Among 9 films with (11-20) faces, the aim is to find a crystal with an electron affinity of 4.477 eV, within 0.050 eV. The calculations use PBEsol in Quantum ESPRESSO 7.5 and treat one candidate at a time.

The table below collects the band gap of the candidates, as found in earlier calculations.

| candidate | crystal structure | film | band gap (eV) |
|---|---|---|---|
| Na2BiSbS4(11-20) | – | 8 Å, Sb at the surface | 1.69 |
| InAuTe2(11-20) | P3m1 | 6.8 Å | 0.61 |
| B5Sb2AsP2(11-20) | R3m | 6.9 Å | 0.29 |
| Ga2SbP(11-20) | P3m1 | 6.1 Å | 0.31 |
| GaInSbN(11-20) | P3m1 | 3.9 Å | 1.37 |
| Cd2AsCl(11-20) | P3m1 | 8.9 Å | 0.70 |
| MgTe(11-20) | wurtzite | 20.5 Å | 2.51 |
| GaInSbP(11-20) | R3m | 8.5 Å | 0.93 |
| AlGaAsN(11-20) | R3m | 5.3 Å | 0.51 |

Since earlier results for films with (11-20) faces show that those with a larger band gap mostly have a smaller electron affinity, the band gap of each candidate offered a guide to where its electron affinity would lie.

For the first candidate, B5Sb2AsP2(11-20), the calculated electron affinity is 4.824 eV. The result lies above the target. The next candidate therefore has a larger band gap: Cd2AsCl(11-20), at 0.70 eV, which gives 4.489 eV. This matches the target of 4.477 eV, so the search stops with this crystal.